At which strain along the line at right angles to a shortest lattice vector under uniaxial stress does the band gap of W2MoSe3S3 (single layer) come to 2.20 eV, within a tolerance of 0.01 eV? Calculations with GLLB-SC, carried out in GPAW 26.7.0, are used to answer this. The crystal structures used in these calculations had previously been relaxed with PBEsol. Runs were possible at -1.2, 0, +1.2 and +2.4 % only, and the discussion below is confined to these settings.

The first calculation, at 0 %, gives 2.37 eV.

Because the value is too high and one run does not show which way to move, a second setting, +2.4 %, is tried. The result there is 2.20 eV. The result agrees with the target of 2.20 eV to within the tolerance, so no further runs are required.